Here is the question. At which biaxial strain in the (0001) plane does the strain normal to the plane of Sc2AlInO6 (R3) reach -0.81 %, within 0.20 %? We answer it with MACE-MPA-0 calculations in MACE. The catch is that runs exist for -2, -1, +1 and +2 % and for nothing in between.

At +2 %, the first run gives -1.54 %. Right now we are too low. From physics, a crystal that is stretched in a plane usually gets thinner across it. So the next run should use +1 %. That run gives -0.77 %. This is close enough to -0.81 %. We are done, after two runs.